Among 11 crystals of space group P3m1, a crystal is sought with a bulk modulus of 213.77 GPa, within a tolerance of 7.00 GPa. The bulk modulus of each candidate is calculated in turn with PET-OMat-S, using UPET.

The table below lists the volume per atom of each candidate, taken from earlier calculations.

```
candidate,volume per atom (Å³)
MgSiAs2,24.70
TiMoSi,16.12
Co7Ir3,12.25
AlWCN,11.94
TaVMoP3,14.60
AlSbAsN,20.90
ZnCd7Te8,35.50
Ta2Mo4CN5,10.44
NiCuIr,12.70
CuAuI2,31.18
Zr2TaSiC2,14.40
```

In earlier results for crystals of space group P3m1, the volume per atom and the bulk modulus mostly move in opposite directions, those with a larger volume per atom having a lower bulk modulus. This serves as a guide to the choice. MgSiAs2 is calculated first and gives 48.84 GPa. To raise the result, the search moves to a smaller volume per atom, selecting AlWCN (11.94 Å³). The value obtained is 208.38 GPa. The result matches the target of 213.77 GPa, so this crystal is the one sought.